# Selecting from crystals that contain silicon by their maximum zone-centre phonon frequency without LO shift

Which of 10 crystals that contain silicon has a maximum zone-centre phonon frequency without LO shift of 789.76 cm⁻¹, within 30.00 cm⁻¹? We calculate the maximum zone-centre phonon frequency without LO shift for one candidate at a time with PBEsol in ABINIT. For every candidate we already know the mean atomic mass, given in the following table.

```
candidate,structure,mean atomic mass (u)
CaSi,Cmcm,34.1
SnSiO4,F-43m,35.1
SiO2,P3_221,20.0
HfPd2Si2,I4/mmm,89.5
HfNiSi,half-Heusler,88.4
RuSi,CsCl type,64.6
CoSi2,fluorite,38.4
SiSn,zinc blende,73.4
SiC,Pnnm,20.0
TiSiO4,Cmmm,23.3
```

Earlier results for crystals that contain silicon show that those with a higher mean atomic mass mostly have a lower maximum zone-centre phonon frequency without LO shift, and we use this to guide the choice. Starting with SiO2, we get 1121.26 cm⁻¹. Too high, so we move to a higher mean atomic mass and try CoSi2 (38.4 u). Its result is 344.03 cm⁻¹. Going by a linear estimate through the last two results, the target lies at a mean atomic mass near 27.8 u. Among the remaining crystals, TiSiO4 is closest with 23.3 u, and it gives 851.95 cm⁻¹. The value is too high. CaSi has a higher mean atomic mass, namely 34.1 u, so it comes next, giving 383.89 cm⁻¹. No untried candidate has a mean atomic mass between 23.3 u and 34.1 u, which is where the results so far and the search rule place the wanted crystal. The search therefore closes here, after four runs, with TiSiO4's 851.95 cm⁻¹ as the closest result.